**Matching a prescribed shear modulus within a set of crystals that contain tantalum**

Among 13 crystals that contain tantalum, we search for one with a shear modulus of 173.43 GPa within 6.00 GPa. Candidates are computed one by one using PET-OMat-S in UPET. From earlier calculations, the formation energy of every candidate is already known and is given in the following table.

```
candidate   structure  formation energy (eV/atom)
ZrTaNbVC4         R3m                      −0.612
TaNi2PtSi4         Pm                      −0.343
Ta3Te5Se           Cm                      −0.316
TaNbMo2          Cmmm                      −0.076
TaCrN2           Imm2                      −0.866
TaNi6Si4        P-6m2                      −0.524
ZrTaGe2          R-3m                      −0.349
HfTaSi4          F222                      −0.459
TaW2CN2          P3m1                      −0.483
TaNbMoSi6      P222_1                      −0.484
Ta7W             P2/m                      −0.013
Ta3CrMo2N6       C2/m                      −0.741
Ta2NbN3           P-6                      −1.145
```

Earlier results for crystals that contain tantalum indicate that those with a higher formation energy mostly have a lower shear modulus, which is used to guide the search.

1. We begin with Ta7W, obtaining 39.70 GPa.
2. Next is ZrTaNbVC4, whose formation energy of −0.612 eV/atom is lower. Its result is 170.44 GPa.

The result matches the target of 173.43 GPa, so this crystal is the one sought.